For Ti2SnPbO6 (P4/mmm), we looked for the pressure at which the lattice parameter a was 3.9271 Å, give or take 0.0020 Å. We ran PBE in VASP at one setting after another. We could only run calculations at 0, 1.5, 3 and 4.5 GPa, so we limited the search to these settings.

We started at 0 GPa and got 3.9529 Å.

At this point the value was too high. We knew that pressure usually shortens the lattice parameters, so we chose 3 GPa as the next setting, on the side that this pointed to. It gave 3.9312 Å.

The value moved toward the target but did not reach it. We went further to 4.5 GPa, which gave 3.9210 Å.

We had run out of settings to try. The two neighbouring settings 3 GPa and 4.5 GPa bracketed the target of 3.9271 Å, yet both missed the tolerance. Of the two, 3 GPa came closer, giving 3.9312 Å. A linear estimate between them put the target at roughly 3.6 GPa.